Using LDA in SIESTA, I searched for the strain along [001] under uniaxial stress at which the calculated density of TiN (rock salt) equals 5.54 g/cm³ to within 0.01 g/cm³. Calculations can be carried out only at the following settings: -3, -1.5, 0, +1.5 and +3 %.

The initial calculation at 0 % resulted in 5.62 g/cm³. It is known that stretching a crystal usually lowers its density. As my value so far was too high, I moved to +3 %, where the calculation gave 5.50 g/cm³. A straight line through the last two runs reaches the target at about +2.0 %. The nearest available setting is +1.5 %, which gave 5.56 g/cm³. No available setting reached the target. The neighbouring settings +1.5 % and +3 % gave results on either side of 5.54 g/cm³, but neither fell within the tolerance. The closer of the two was +1.5 %, with 5.56 g/cm³, and a linear interpolation between them places the target at about +2.0 %.